Using CP2K 2026.2 with PBE, the search determines the strain along [11-20] under uniaxial stress at which the volume per atom of ScAlMgO4 (R3m) equals 11.200 Å³, within a tolerance of 0.007 Å³. No runs can be made between the listed settings, which are -1.6, -0.8, 0, +0.8 and +1.6 %.

At 0 %, the starting point, the result is 11.139 Å³. It is known that stretching a crystal usually gives it more volume. With the value so far too low, the workflow continues on the side this indicates and calculates +1.6 %, which yields 11.203 Å³. The value is close enough to the target, and the workflow ends the search at this point. The runs, when interpolated, put the setting for exactly 11.200 Å³ at roughly +1.525 %.